The aim is a crystal among 12 crystals of space group Amm2 whose mean nearest-neighbour distance is 2.5826 Å, within 0.0300 Å. The mean nearest-neighbour distance is obtained with PBE in VASP 6.6.1 for one candidate after another. The mean atomic mass is already known for each candidate:

```
candidate,mean atomic mass (u)
MnFeNi3Pd3,76
Al4SbAs2P,51
Zn2CdCuO4,46
Zr3CoPd2Ge3,85
Ti3Zn4W3,96
NaLaSn2O6,50
Cu2AuSn,111
MnCoB2,34
Al4AsP3,34
TaNb4N5,62
TaNb2WMo,129
Al4P3N,27
```

Earlier results for crystals of space group Amm2 show that those with a higher mean atomic mass mostly have a larger mean nearest-neighbour distance. This trend guided the choice of candidates. For Al4P3N, the first candidate, the mean nearest-neighbour distance comes out as 2.1575 Å. This is too low, so a crystal with a higher mean atomic mass is next: MnFeNi3Pd3, at 76 u. It gives 2.5874 Å. This crystal satisfies the target, and no further candidates are needed.